We search 9 films with (001) faces for one with an ionisation energy of 6.58 eV, within 0.09 eV, and calculate the ionisation energy with PBE in GPAW for one candidate at a time.

The candidates and their band gaps, known from earlier calculations, appear in the table.

| candidate | crystal structure | film | band gap (eV) |
|---|---|---|---|
| TiO2(001) | rutile | 7.4 Å | 1.54 |
| BaF2(001) | Pnma | 12.0 Å | 5.83 |
| Mg3Si3S2O7(001) | – | 7 Å, S at the surface | 1.74 |
| SiGe(001) | Pnma | 10.3 Å, H-capped | 0.71 |
| PbTe(001) | rock salt | 16.4 Å | 0.87 |
| CsAlBr4(001) | Pnma | 10.3 Å | 4.30 |
| Al2O3(001) | C2/m | 11.0 Å | 2.70 |
| Si(001) | diamond | 4.1 Å, H-capped | 2.30 |
| Ge(001) | diamond | 12.8 Å, H-capped | 0.65 |

Among films with (001) faces, a larger band gap mostly goes with a higher ionisation energy, according to earlier results. The search uses this to pick candidates.

Our first calculation, for BaF2(001), yields an ionisation energy of 6.82 eV. The last value lies above the target, so the next candidate needs a smaller band gap. We choose Al2O3(001) (2.70 eV), which gives 6.57 eV. With this result the crystal matches 6.58 eV, and the search stops after two runs.